Determining the pressure that yields a target basal-plane phonon-limited resistivity at 300 K in Ti2AlC (P6_3/mmc)

The question considered here is which pressure brings the basal-plane phonon-limited resistivity at 300 K of Ti2AlC (P6_3/mmc) to 7.0 μΩ cm, to within 0.1 μΩ cm. It is answered by calculations in the unnamed code with PBEsol. Runs were possible at 0, 5, 10 and 15 GPa only, and the discussion below is confined to these settings.

A first run is made at 0 GPa, yielding 8.5 μΩ cm. The value obtained at the extreme setting used first is too high. This leaves only the settings on one side to be examined, beginning with 10 GPa, for which the calculation gives 7.4 μΩ cm. The straight line defined by the last two results crosses the target at roughly 13.6 GPa. The run at 15 GPa, the nearest setting, gives 7.0 μΩ cm. The result agrees with the target of 7.0 μΩ cm to within the tolerance, so no further runs are required.